Goal: find the biaxial strain in the (001) plane at which the density of Sc2TiSiO7 (Cm) reaches 3.445 g/cm³, within 0.006 g/cm³. Calculations with PBE in VASP are used to answer this. Only -3.6, -2.4, -1.2 and 0 % are available as settings for the runs.

The search starts at 0 %, which gives 3.326 g/cm³.

With the value too low and the fact that stretching a crystal usually lowers its density, -1.2 % is the next setting to run. It yields 3.365 g/cm³.

The target should fall at about -3.7 %, going by a straight line through the last two runs. -3.6 % is the nearest available choice and gives 3.447 g/cm³.

Close enough to 3.445 g/cm³. Done after three runs.

All runs described above are listed below in the order they were made.

| strain (%) | density (g/cm³) |
|---|---|
| 0 | 3.326 |
| -1.2 | 3.365 |
| -3.6 | 3.447 |